The task is to tune the biaxial strain in the (001) plane for Mg3CdO4 (Pm-3m) until its volume per atom is 10.364 Å³, give or take 0.030 Å³. Each run is a PET-OMAD-S calculation in UPET 0.3.1. Runs are possible only at -2, -1, 0, +1 and +2 %.

We start at 0 %. The result is 10.620 Å³. The current result is too high. We know that stretching a crystal usually gives it more volume. So we move to −1 %. The result there is 10.495 Å³. From the last two runs, a linear estimate gives about −2.0 %. The closest setting we can use is −2 %. This gives 10.372 Å³. This is within the tolerance. The search ends after three runs.